### Tuning the density of TiTaRu2 (P4/mmm) through the pressure

Using r2SCAN in VASP 6.6.1, we determine the pressure at which TiTaRu2 (P4/mmm) attains a density of 12.05 g/cm³, to within 0.02 g/cm³. We compute this quantity only at 0, 2, 4 and 8 GPa.

The search begins at 0 GPa, which yields 11.86 g/cm³. So far the value is too low. The known trend that pressure raises the density points toward 4 GPa, and the run there produces 12.05 g/cm³. This result lies within the tolerance, and the search ends.